**A search over the biaxial strain in its plane for the ionisation energy of PtSnSe4 (single layer)**

The target is an ionisation energy of 5.299 eV for PtSnSe4 (single layer), with a tolerance of 0.020 eV, and the setting to be varied is the biaxial strain in its plane. The calculations are done with PBEsol in GPAW. For this question, the available settings are -2, -1, 0, +1 and +2 %. Runs at any setting in between cannot be made.

The search begins at 0 %, where the result is 5.452 eV. The value lies above the target. Since one run alone does not indicate the direction to take, a second calculation is done at +2 %, which gives 5.595 eV. A straight line through the last two results reaches the target at about −2.1 %. The nearest available setting is −2 %, which gives 5.294 eV. The value now agrees with the target of 5.299 eV within the tolerance, and the search is complete after three runs.